The question is which of 10 crystals that contain beryllium has a minimum direct gap within 0.10 eV of 4.40 eV. Calculations with mBJ in VASP are made for one candidate after another. Before these calculations, all structures were relaxed with r2SCAN.

Each candidate's mean atomic mass is already available. The values are given below.

```
candidate	structure	mean atomic mass (u)
BeAl2SiAs4	I-42m	49
BeSiN2	Pna2_1	16
BeCdSeS	Pmm2	58
BeAl2SiN4	I-42m	18
ZnBeO2	I-42d	27
BeSiN2	Pca2_1	16
Zn3BeTe4	P-43m	89
BeSiN2	P3m1	16
Be4CdS5	R3m	31
BeSiN2	I-42d	16
```

For crystals that contain beryllium, earlier results link mean atomic mass and minimum direct gap. Those with a higher mean atomic mass mostly have a smaller minimum direct gap. This relation guides the choice.

1. The search starts with BeAl2SiAs4, which gives 1.87 eV.
2. Being below the target, this calls for a candidate with a lower mean atomic mass. BeSiN2 (Pna2_1), at 16 u, gives 6.93 eV.
3. Line through the last two results: mean atomic mass ≈ 32 u. Nearest candidate left is Be4CdS5 at 31 u. It gives 2.67 eV.
4. A straight line through the last two results puts the target at a mean atomic mass of about 25 u. Of the crystals left, ZnBeO2 comes nearest (27 u) and gives 4.60 eV.

The search ended after four runs without a match. The results so far and the rule that guided the search place the wanted crystal at a mean atomic mass between 27 u and 31 u. None of the untried candidates has a mean atomic mass in that interval. The closest result was that of ZnBeO2, at 4.60 eV.